# Matching a given bulk modulus among crystals of space group P3m1 that contain sulfur

The bulk modulus of 12 crystals of space group P3m1 that contain sulfur is calculated one candidate at a time, with MACE-MPA-0 in MACE 0.3.16, until one comes within 2.00 GPa of 80.40 GPa. Values of mean nearest-neighbour distance from earlier calculations are available for all candidates and are given below.

```
candidate   mean nearest-neighbour distance (Å)
Cd4Te2SeS                                 2.722
Cu4SeS3                                   2.280
Mg6TeSe3S2                                2.559
CaTiSO2                                   2.137
ZnBe3Se2S2                                2.183
GaAuS2                                    2.339
Mg2BeSeS2                                 2.327
Zn5BeTeS5                                 2.322
ZnCu3S4                                   2.286
Cd3TeSeS                                  2.672
Hg3TeSeS                                  2.696
Zn3TeSeS                                  2.455
```

Among crystals of space group P3m1 that contain sulfur, earlier calculations indicate that those with a larger mean nearest-neighbour distance generally have a lower bulk modulus, and the selection was made on this basis. Starting with Cu4SeS3, the calculated value is 70.65 GPa. Since the result is too low, ZnBe3Se2S2 is chosen next for its smaller mean nearest-neighbour distance of 2.183 Å. Its calculated value is 80.22 GPa. Its value lies within the tolerance, and it is thus the crystal sought.